We look for the pressure at which the lattice parameter a of GeSb2Te2Se2 (R-3m) equals 4.1699 Å, allowing a tolerance of 0.0030 Å. The answer comes from calculations with PBEsol in CP2K 2026.2. Calculations are available only at the following settings: 0, 0.5, 1 and 2 GPa.

At 0.5 GPa, the starting point, the result is 4.1564 Å. The value so far is too low. Since pressure usually shortens the lattice parameters, the next setting to try is 0 GPa, which gives 4.1698 Å. The value is within the tolerance, which completes the search after two runs.